Determination of the biaxial strain in the (010) plane that gives SiGe5N8 (Pm) a prescribed density

The aim is to establish the biaxial strain in the (010) plane for which the density of SiGe5N8 (Pm) lies within 0.009 g/cm³ of 5.028 g/cm³. To this end, runs at several settings were made with r2SCAN in VASP 6.6.1. It should be understood that results can be obtained solely at -0.75, 0, +0.75 and +1.5 %.

The first run, at +0.75 %, gives 4.908 g/cm³.

At this stage the result is too low. It is known that stretching a crystal usually lowers its density, and the search therefore moves to -0.75 %, where the value is 5.024 g/cm³.

It agrees with the target of 5.028 g/cm³ within the tolerance, which concludes the search.